At what biaxial strain in the (0001) plane does NaLiTaNbO6 (R3) have a minimum direct gap of 5.257 eV, to within 0.006 eV? I find out with calculations in GPAW, using HSE06@PBE. The structures used here had been relaxed beforehand with PBE, not with the method of the calculations themselves. For this question I am restricted to runs at -2.4, -1.6, -0.8 and 0 %.

The first run, at -0.8 %, gives 5.175 eV.
The value is below the target. A single run does not tell me the direction, so I try 0 % next and get 5.128 eV.
A straight line through the last two runs reaches the target at about -2.20 %. The nearest setting available is -2.4 %, which gives 5.257 eV.
With this value inside the tolerance, the search is complete after three runs.